Goal: find a crystal among 10 crystals of space group Pm that contain silicon with a shear modulus of 62.87 GPa ± 1.00 GPa. Each candidate gets its own MACE-MPA-0 run in MACE.

From earlier calculations, the formation energy of each candidate is already known:

```
candidate,formation energy (eV/atom)
HfNb2NiSi4,-0.5295
HfTi2Co3SiGe2,-0.6720
Zr2HfTiSi4,-0.8583
Zr3CoRuWSi3,-0.7839
PtIr3Si2Ge2,-0.5255
NiPd2IrSi4,-0.5614
Si4GePbN8,-0.5182
Zr2TiNiSi4,-0.6534
ZrTi3Si3Ge,-0.7439
Ta3NiSi4,-0.3701
```

Guide for the choice: in earlier results for crystals of space group Pm that contain silicon, those with a higher formation energy mostly have a lower shear modulus.

First candidate: NiPd2IrSi4. Its shear modulus comes out at 70.13 GPa. The result is above the target, so the next candidate should have a higher formation energy. Si4GePbN8 has −0.5182 eV/atom and comes out at 67.92 GPa. A straight line through the last two results puts the target at a formation energy of about −0.4195 eV/atom. Among the remaining candidates, Ta3NiSi4 comes nearest, at −0.3701 eV/atom. It gives 63.41 GPa. This crystal fits the target of 62.87 GPa. The search ends here.